The aim is to find the pressure at which Ba (bcc) has a change in volume per atom of -14.1 %, within 1.0 %. Method: PBEsol in CP2K 2026.2. Runs are possible only at the following settings: 1.5, 3, 4.5 and 6 GPa.

The search starts at 6 GPa, with a result of -33.1 %. Starting at the extreme setting left a value that is too low. Every remaining setting lies on one side. The next run uses 4.5 GPa and gives -28.4 %.

The direction holds, so the next run continues to 3 GPa. It gives -22.2 %. By a straight line through the last two points, the target lies at about 1.0 GPa. 1.5 GPa is the nearest setting and gives -13.5 %. That result is close enough to -14.1 %. The search stops after four runs.